The target is a density of 6.281 g/cm³ for LaTiO3 (cubic perovskite), to within 0.020 g/cm³. The setting varied is biaxial strain in the (001) plane, and each run uses WC in SIESTA 5.4.2. The data cover the settings -2.4, -1.2, 0, +1.2 and +2.4 % and no others.

The search begins at −2.4 %, with a result of 6.683 g/cm³. It is known that stretching a crystal usually lowers its density. With the current value too high, the next run uses 0 % and yields 6.485 g/cm³. The last two runs, joined by a straight line, point to roughly +2.5 %. +2.4 % is the closest setting available and yields 6.284 g/cm³. With that, the result lies within the tolerance, and the search stops after three runs.

In the table that follows, each run is given in the order it was carried out.

| strain (%) | density (g/cm³) |
|---|---|
| −2.4 | 6.683 |
| 0 | 6.485 |
| 2.4 | 6.284 |